Our goal is a crystal with a mean nearest-neighbour distance of 2.560 Å, within 0.030 Å, chosen from 13 crystals that contain zirconium. The calculations use PET-MAD-S 1.6 in UPET, and we run them for one candidate at a time.

The table below lists the mean atomic mass of each candidate, which is already known:

```
candidate,structure,mean atomic mass (u)
ZrAuPb2,P4/nmm,175.6
SrZrPt2Bi2,R3m,164.5
ZrHfSi2,Pmn2_1,81.5
Ba3ZrTi2O9,Cmm2,49.5
SrZrPt4,F-43m,159.9
Zr4W3N7,C2/m,72.5
ZrTi2SnS8,C2/m,46.8
Rb2ZrF6,P-3m1,41.8
Zr2HfSe6,Immm,92.8
Ba2ZrNbO6,P4/mmm,55.5
ZrHfTi2N2,Pm,65.6
ZrZn3,I4/mmm,71.8
Zr3Ru2MoSi3,Amm2,72.9
```

Earlier results for crystals that contain zirconium show that those with a higher mean atomic mass mostly have a larger mean nearest-neighbour distance as well. We can use this to guide our choice among the candidates.

We begin the search with Ba2ZrNbO6. The result is 2.232 Å. Too low. So the next pick has a higher mean atomic mass. Zr2HfSe6, with 92.8 u, gives 2.759 Å. From a straight line through the two most recent results, we aim for a mean atomic mass of about 78.7 u. The nearest candidate left is ZrHfSi2, at 81.5 u, and the calculation gives 2.572 Å. This falls within the tolerance, so the search is complete after three runs, and this crystal is our answer.